Which of 15 crystals that contain tin has a shear modulus of 34.3 GPa, within 2.0 GPa? The shear modulus is calculated with PET-OMat-S in UPET, one candidate at a time. The table below lists the candidates together with their mean nearest-neighbour distance, as obtained in earlier calculations.

```
candidate,structure,mean nearest-neighbour distance (Å)
GaCo3SnS2,R-3m,2.28
Si4GeSn,I-4m2,2.43
NiCu2AuSn2,I4mm,2.59
WSn3O8,Immm,2.08
Hf3Sn3N8,R3,2.06
HfGeSn2N4,Cm,2.00
SnC,zinc blende,2.20
TlIr2Sn2,P-3m1,2.74
Ni2AuSn,Heusler,2.68
InAg6Sn,P4/mmm,3.00
Co7Sn4,P-6m2,2.50
Si14GeSn,P-4m2,2.39
Co3PtSnS2,R-3m,2.29
VSnN2F2,Pm,1.99
SnPbSeO2,P4/mmm,2.39
```

The choice of candidates is guided by a trend seen in earlier results for crystals that contain tin, in which a larger mean nearest-neighbour distance is mostly accompanied by a lower shear modulus.

For InAg6Sn, the first crystal examined, the result is 13.0 GPa. The last result lies below the target, which points to a crystal with a smaller mean nearest-neighbour distance. Ni2AuSn, at 2.68 Å, produces 21.8 GPa. Linear estimation gives a mean nearest-neighbour distance of about 2.23 Å for the target. Among the candidates left, SnC lies nearest at 2.20 Å, and its result is 87.7 GPa. The target should lie near a mean nearest-neighbour distance of 2.59 Å, by a straight line through the last two results. NiCu2AuSn2 has 2.59 Å, the nearest value left. The calculation gives 33.4 GPa. With this value close to 34.3 GPa, the search has found its crystal after four runs.